Finding the biaxial strain in the (10-10) plane that gives Zn2GeSnO6 (R3) the wanted density

To find at which biaxial strain in the (10-10) plane the density of Zn2GeSnO6 (R3) comes to 6.645 g/cm³, within 0.009 g/cm³, we ran calculations with PBEsol in VASP. Only the settings -0.8, 0, +0.8 and +1.6 % can be used for the calculations.

The first run, at +1.6 %, gives 6.523 g/cm³. With the result too low, the choice of the next setting follows from the fact that stretching a crystal usually lowers its density. Running 0 % gives 6.649 g/cm³. This meets the tolerance, and no further runs are needed.